Task: find the biaxial strain in the (010) plane that brings the mean nearest-neighbour distance of In2Ir (Fddd) to 2.740 Å. The result may deviate by 0.002 Å. We compute with SevenNet-0 in SevenNet. We can run the calculation at -1.6, -0.8, 0, +0.8 and +1.6 %, and at no other setting.

A run at 0 % comes first. It returns 2.750 Å. The value so far is too high. We know that stretching a crystal usually moves its atoms apart. The next setting is therefore -0.8 %. It gives 2.740 Å. The target of 2.740 Å is met within the tolerance. The search stops here.